A target minimum direct gap among crystals that contain tin

We searched 11 crystals that contain tin for one with a minimum direct gap of 4.3 eV, within 0.1 eV, computing the minimum direct gap of each candidate in turn with HSE06@PBE in GPAW 26.7.0. The geometries used here come from earlier relaxations with PBE. The table gives the known mean atomic mass of every candidate.

| candidate | mean atomic mass (u) |
|---|---|
| GeSn2Te3 (P-3m1) | 115.47 |
| Si3SnO8 (P3m1) | 27.58 |
| Sn3PO4F3 (R3) | 46.19 |
| BaSnS3 (P6_3/mmc) | 70.44 |
| Si2GeSnO8 (R3m) | 31.29 |
| Mg2HfSnO6 (I4/m) | 44.18 |
| Si5SnPbC5 (P3) | 43.87 |
| Sr2ZrSnO6 (P4/m) | 48.12 |
| TlAuSnF6 (P3m1) | 70.45 |
| Cs2SnPbI6 (P4/m) | 135.31 |
| SrSnO2 (R3m) | 59.58 |

Since crystals that contain tin with a higher mean atomic mass have mostly shown a smaller minimum direct gap in earlier results, the candidates are chosen with this in mind. Starting with BaSnS3, we obtain 1.4 eV. The value is below the target, and the next candidate therefore has a lower mean atomic mass. For Si3SnO8, with 27.58 u, the result is 5.0 eV. A linear estimate from the last two results points to a mean atomic mass of about 35.91 u. Among those left, Si2GeSnO8 (31.29 u) is closest, with a result of 4.9 eV. The value is above the target, and the next candidate therefore has a higher mean atomic mass. For Si5SnPbC5, with 43.87 u, the result is 2.2 eV. Taken together, the results so far and the rule guiding the search place the wanted crystal at a mean atomic mass between 31.29 u and 43.87 u, but none of the remaining untried candidates falls in that range. The closest result was that of Si2GeSnO8, at 4.9 eV, so the search ends here after four runs without a match.